Goal: find the biaxial strain in the (100) plane at which the density of Mg5HgTe2Se3S (Cm) equals 4.093 g/cm³ to within 0.009 g/cm³. Method: PET-MAD-S 1.6 calculations in UPET 0.3.1. The available settings are -2.4, -1.2, 0, +1.2 and +2.4 %. Values between them cannot be run.

Run 1 is at 0 % and gives 4.111 g/cm³.

The next run uses +1.2 % and gives 4.068 g/cm³. This choice follows from two facts: the value so far is too high, and stretching a crystal usually lowers its density.

The target of 4.093 g/cm³ lies between the results of 0 % and +1.2 %. These two settings are neighbours, so there is nothing left to try between them, and neither result is within the tolerance. The closer result belongs to 0 %, at 4.111 g/cm³. By linear interpolation, the target would be reached at about +0.5 %.